## Tuning the volume per atom of Co2NiSi6 (I4/mmm) by biaxial strain in the (001) plane

Calculations with PBEsol in VASP were used to determine at which biaxial strain in the (001) plane the volume per atom of Co2NiSi6 (I4/mmm) came to 12.82 Å³, within 0.02 Å³. Only the settings -2, -1, 0, +1 and +2 % were available for the runs.

At +1 %, the first run gave 12.70 Å³.
The result up to this point had been too low. As stretching a crystal usually gives it more volume, +2 % lay on the side that should correct this, and it gave 12.82 Å³.
That value was close enough to 12.82 Å³, and no further runs were made. In total the search took two runs.